The question is which of 8 crystals of space group P-6 has a density of states near the Fermi level of 0.50 states/eV per atom, within 0.02 states/eV per atom. The density of states near the Fermi level is calculated for one candidate at a time with PBE in SIESTA 5.4.2.

Values of volume per atom known from earlier calculations are listed below for each candidate:

| candidate | volume per atom (Å³) |
|---|---|
| Ni3Pd3Si2Ge | 13.207 |
| Ni3Ir3Si2Ge | 12.839 |
| Ba2CuS3 | 34.651 |
| CuPb2S3 | 29.824 |
| Ni3Pt3Si2Ge | 13.344 |
| Sr2CuS3 | 31.026 |
| CaCdGeSe3 | 27.747 |
| LiMgPt4 | 15.227 |

Among crystals of space group P-6, volume per atom and density of states near the Fermi level mostly rise together according to earlier results. This trend was used to pick the next candidate.

For Ni3Pt3Si2Ge, taken as the first candidate, 0.26 states/eV per atom is obtained. The value is too low. A candidate with a larger volume per atom, CaCdGeSe3 at 27.747 Å³, was calculated next and yields 0.49 states/eV per atom. With the target of 0.50 states/eV per atom matched within tolerance, the search ends at this crystal after two runs.